### Screening crystals of space group P4/mmm for a target Young's modulus

Which of 15 crystals of space group P4/mmm has a Young's modulus of 246 GPa, within 10 GPa? To answer this, the Young's modulus of one candidate after another is calculated with PBEsol in the unnamed plane-wave code. The mean nearest-neighbour distance of each candidate is already known from earlier calculations and is listed in the table below.

| candidate | mean nearest-neighbour distance (Å) |
|---|---|
| AlCuRh2 | 2.552 |
| HfNbCN | 2.233 |
| HfTi3C4 | 2.136 |
| TiMoC2 | 2.143 |
| Ta2CuW | 2.727 |
| CoRuSi2 | 2.433 |
| Al3Rh2Ru | 2.557 |
| TaAl3Ni2 | 2.532 |
| Ta2Al5Rh | 2.717 |
| La2CdCu | 3.162 |
| Y2Sc5GaN8 | 2.213 |
| Ba2HfTiO6 | 2.165 |
| TaAlPt2 | 2.683 |
| TiCdCo6C2 | 2.013 |
| Al2CuPt | 2.619 |

The search is guided by a trend seen in earlier results for crystals of space group P4/mmm, where a larger mean nearest-neighbour distance mostly comes with a lower Young's modulus.

For AlCuRh2, the first candidate, the result is 234 GPa. The result lies below the target, so the next choice is TaAl3Ni2, with a smaller mean nearest-neighbour distance of 2.532 Å. This gives 225 GPa. The result for TaAl3Ni2 moved away from the target, contrary to the rule of thumb, so the mean nearest-neighbour distance is evidently not all that counts. The search continues. Since the last result is too low, CoRuSi2 is chosen next for its smaller mean nearest-neighbour distance of 2.433 Å. The calculation gives 240 GPa. This crystal is therefore the one that was looked for, and the search ends here.